Target: a uniaxial stress of 5.0 GPa for WO3 (ReO3 type), within 1.0 GPa. The strain along [001] under uniaxial stress is varied. Runs use WC in SIESTA. Runs are available only at -1.6, -0.8, +0.8 and +1.6 %.

The search starts at −0.8 %. The result is −5.7 GPa. Current value: too low. It is known that more stretching needs more tensile stress. That points to +0.8 %, which gives 5.1 GPa. This meets the target of 5.0 GPa. No further runs. By interpolation between runs, the setting for exactly 5.0 GPa is about +0.785 %.